### Setting the density of LaAlO3 (Imma) by adjusting the biaxial strain in the (001) plane

Which biaxial strain in the (001) plane brings the density of LaAlO3 (Imma) to 6.661 g/cm³, within 0.010 g/cm³? PET-OMat-S calculations in UPET give the answer. Settings are limited to -3, -2, -1 and 0 %.

First run at -2 %: 6.564 g/cm³. Because stretching a crystal usually lowers its density, a value that is too low points to -3 % as the next setting. It gives 6.659 g/cm³. This meets the target of 6.661 g/cm³ within tolerance, and no further runs are needed.